# Bulk modulus across crystals of space group P-6m2: finding a suitable candidate

The task is to find which of 15 crystals of space group P-6m2 has a bulk modulus of 134 GPa, within 3 GPa. The bulk modulus is computed with rVV10 in the unnamed code, one candidate at a time.

Earlier calculations give the following values of volume per atom for the candidates:

| candidate | volume per atom (Å³) |
|---|---|
| NbW3Se8 | 21.733 |
| GaInSeS | 26.473 |
| TaWS4 | 19.309 |
| TiMo3Te8 | 27.006 |
| NbMoS4 | 19.289 |
| TiMo3S8 | 18.780 |
| BN | 9.086 |
| W3MoO8 | 11.715 |
| W3MoS8 | 18.588 |
| TiMo3Se8 | 21.663 |
| PtMoTe4 | 27.005 |
| HfMoS4 | 20.451 |
| NbVS4 | 19.096 |
| MoAsBr | 20.974 |
| W2Te3Se | 25.216 |

In earlier results for crystals of space group P-6m2, candidates with a larger volume per atom mostly showed a lower bulk modulus. That trend guides the selection here.

The calculation for TiMo3Se8, our first candidate, returns 48 GPa. To bring the value up toward the target, we try a smaller volume per atom. BN, at 9.086 Å³, gives 136 GPa. This crystal falls within the tolerance of the target, so the search ends with it.